Task: find the biaxial strain in the (001) plane at which Ti2SiGe (Pmmm) has a mean nearest-neighbour distance of 2.662 Å, within 0.004 Å. The runs use PBE in VASP 6.6.1. The choice of setting is limited to 0, +1, +2 and +3 %.

First run: 0 %. Result: 2.637 Å. The value so far is too low. We know that stretching a crystal usually moves its atoms apart. So the next setting is +1 %. It gives 2.663 Å. The result is close enough to 2.662 Å. The search ends after two runs. Interpolation between the runs puts exactly 2.662 Å at about +0.96 %.